For NbN (rock salt), we search for the pressure that yields a volume per atom of 11.02 Å³ within 0.01 Å³, running r2SCAN calculations in VASP. We restrict the runs to 0, 1.5, 3 and 4.5 GPa, and no intermediate settings are computed.

A first run at 4.5 GPa returns 10.86 Å³. The search now has a value that is too low. Because pressure lowers the volume per atom, it turns to 1.5 GPa, and this run produces 10.96 Å³. A straight line through the last two runs reaches the target at about -0.3 GPa. The nearest available setting is 0 GPa, and it gives 11.01 Å³. The value now falls within the tolerance, which ends the search after three runs.